### Which of the films with (11-20) faces has the wanted electron affinity

There are 13 films with (11-20) faces to choose from. The target is an electron affinity of 4.4 eV, with a tolerance of 0.1 eV. The candidates are calculated one after another with HSE06 in VASP. The crystal structures had been relaxed with PBE before these calculations.

Earlier calculations give the band gap for every candidate. We collect them in the following table.

\begin{tabular}{lrrr}
\hline
candidate & crystal structure & film & band gap (eV) \\
\hline
In2PN(11-20) & P3m1 & 3.9 Å & 2.43 \\
NaCr2AgSe4(11-20) & – & 8 Å, Ag at the surface & 0.89 \\
Li2Zn2AsP(11-20) & R3m & 4.1 Å & 2.27 \\
B2PN(11-20) & P3m1 & 7.2 Å & 1.89 \\
PbAs2O6(11-20) & P-31m & 5.0 Å & 4.89 \\
Si2GeSn(11-20) & P3m1 & 4.1 Å, H-capped & 3.46 \\
InAlN2(11-20) & P3m1 & 8.3 Å & 2.01 \\
Mg5Se2S3(11-20) & R3m & 4.1 Å & 3.89 \\
GeSnTeSe(11-20) & R3m & 10.6 Å & 0.89 \\
AlIn4As2P3(11-20) & R3m & 6.3 Å & 1.22 \\
Al4TeSeC2(11-20) & – & 7 Å, Se at the surface & 1.65 \\
ScAlN2(11-20) & P3m1 & 5.0 Å & 2.69 \\
Zn2SeS(11-20) & R3m & 5.9 Å & 3.21 \\
\hline
\end{tabular}

The choice of candidate follows earlier results. For films with (11-20) faces, the electron affinity mostly falls as the band gap rises.

I started with Zn2SeS(11-20). The calculation gives 3.3 eV. Since the value is too low, the search moves to a smaller band gap. The next candidate is Al4TeSeC2(11-20), with 1.65 eV. It gives 3.8 eV. The result falls short of the target. The next crystal needs a smaller band gap. NaCr2AgSe4(11-20) fits this with 0.89 eV. Its result is 4.8 eV. From the last two results, a straight line points to a band gap near 1.19 eV. Among those left, AlIn4As2P3(11-20) has the closest value, 1.22 eV. The calculation gives 4.4 eV. The target of 4.4 eV is met within the tolerance. The search over crystals took four runs.